For Mg2SiSnN4 (I-4), the task is to tune the share of Mg replaced by Zn until the density is 5.85 g/cm³, within 0.08 g/cm³. Each setting is calculated with PET-MAD-S 1.6 in UPET 0.3.1. We can run the calculation at 0, 25, 50, 75 and 100 %, but not at settings between these values.

Our first calculation was done at 0 %. It gives 4.27 g/cm³.

The first run already used the setting at the end of the range, and its value came out too low. Only settings on one side remain, so the next run used 25 %, which gave 4.67 g/cm³.

From a linear estimate through the last two points, the target lies near 99 %. We ran the closest available setting, 100 %, and obtained 5.88 g/cm³.

That meets the target of 5.85 g/cm³ within the tolerance, which ends the search after three runs.

Here is the full list of runs described in this section, in the order in which they were carried out.

```
share replaced (%)  density (g/cm³)
0                              4.27
25                             4.67
100                            5.88
```